### Search for a target band gap in a set of crystals that contain aluminium

The aim is to find, among 11 crystals that contain aluminium, a crystal whose band gap is 2.13 eV to within 0.10 eV. Candidates are calculated one after another using r2SCAN in GPAW 26.7.0. The structures used here are those obtained from an earlier relaxation with LDA.

Each candidate is listed below together with its known mean atomic mass.

```
candidate  structure  mean atomic mass (u)
Al4GaAs5        Imm2                 55.23
GaAlN2           R3m                 31.18
Al7Pd3         Im-3m                 50.81
Al3InN4        Pm-3m                 31.47
Al2SbAs        P-4m2                 62.66
Al2Ga3As5         Cm                 63.77
Y6AlPbC2      P4/mmm                 79.16
Al2CoO4       spinel                 25.27
Al7Pt3         Im-3m                 77.41
TiAlNi2      Heusler                 48.06
Ga3AlAs4          Cm                 66.98
```

Among crystals that contain aluminium, a higher mean atomic mass has in earlier results mostly gone together with a smaller band gap. The search makes use of this tendency. Calculation begins with Al4GaAs5, which gives 1.77 eV. Being too low, the last result points to a lower mean atomic mass. Al7Pd3, with 50.81 u, is calculated next and gives 0.00 eV. For Al7Pd3, the result departs from the target despite the trend, which indicates that factors other than mean atomic mass play a part. The search goes on. Being too low, the last result points to a lower mean atomic mass. Al2CoO4, with 25.27 u, is calculated next and gives 2.16 eV. This is the crystal that was sought, and the search ends here.